### Which of the crystals of space group I4mm that contain tungsten has the formation energy we are after?

In this exercise, we search 13 crystals of space group I4mm that contain tungsten for one with a formation energy of -0.1028 eV/atom, to within 0.0200 eV/atom. Each candidate is calculated separately with PET-OMat-S in UPET 0.3.1. From earlier calculations we already know the mean nearest-neighbour distance of every candidate. Here they are:

| candidate | mean nearest-neighbour distance (Å) |
|---|---|
| NbVWSi6 | 2.589 |
| WMoN2 | 2.087 |
| HfTaWC3 | 2.215 |
| W3MoSi4Ge4 | 2.647 |
| Pt3W4 | 2.747 |
| TaWMo | 2.759 |
| HfW2Si3Ge3 | 2.675 |
| Co3Ni2W2 | 2.512 |
| Ti2VW2N5 | 2.091 |
| PdWSi | 2.562 |
| TaNbWC3 | 2.197 |
| HfWSe5 | 2.422 |
| AlWMo | 2.700 |

Earlier results tell us something useful here: among crystals of space group I4mm that contain tungsten, the formation energy is mostly higher when the mean nearest-neighbour distance is larger. The choice of candidates follows this trend.

1. Starting with HfW2Si3Ge3, we get a formation energy of -0.1634 eV/atom.
2. The value is too low, so we choose Pt3W4, which has a larger mean nearest-neighbour distance of 2.747 Å. The calculation gives -0.0946 eV/atom.

This is within the tolerance, so this crystal is the one we were looking for.